For PbO (P4/nmm), the question was at which biaxial strain in the (110) plane its density would equal 9.589 g/cm³, within 0.040 g/cm³. It was answered with r2SCAN+rVV10 calculations run in VASP 6.6.1. No runs were possible at settings other than -1.5, 0, +1.5 and +3 %.

The first calculation was done at 0 % and gave 9.327 g/cm³. The last value was too low. The next setting, −1.5 %, was taken from the side indicated by the fact that stretching a crystal usually lowers its density, and the run gave 9.580 g/cm³. That value was close enough to 9.589 g/cm³, and the search stopped there, having taken two runs.